For Ti4Si7Ge (C2), the strain along [001] under uniaxial stress is sought at which the density equals 4.51 g/cm³ within a tolerance of 0.01 g/cm³. The density is calculated with PET-OMAD-S using UPET 0.3.1. Calculations are available only at -3, -1.5, 0, +1.5 and +3 %.

Starting at 0 %, the calculation gives 4.55 g/cm³. The value obtained so far is too high. Since stretching a crystal usually lowers its density, the next setting is +3 %, which gives 4.47 g/cm³.

A linear estimate from the last two runs places the target at about +1.5 %. The run is made at +1.5 %, the nearest available setting, and gives 4.51 g/cm³. The value is thus close enough to the target of 4.51 g/cm³, and the search concludes.